Which of 9 sheets that contain sulfur has an electron affinity of 3.7 eV, within 0.1 eV? To answer this, the candidates are calculated one at a time with rVV10 in Quantum ESPRESSO. For each candidate, the band gap is already known from earlier calculations. The following table gives these values.

```
candidate	form	band gap (eV)
Ge2SeS	4 layers	1.162
PtGeSe2S2	2 layers	0.878
GeS	4 layers	1.440
MoS2	single layer	1.604
InS	turned 180°, S over a hollow	1.008
HfS2	4 layers	0.385
PdS2	single layer	1.163
GeSnBi4S8	2 layers	0.636
Bi2S3	single layer	1.092
```

Earlier results for sheets that contain sulfur show that those with a larger band gap mostly have a smaller electron affinity. This guides the choice.

The search starts with GeSnBi4S8. It gives 5.4 eV. The result is too high. The next candidate is GeS, with a larger band gap of 1.440 eV. It gives 3.7 eV. So this crystal meets the target of 3.7 eV. The search stops.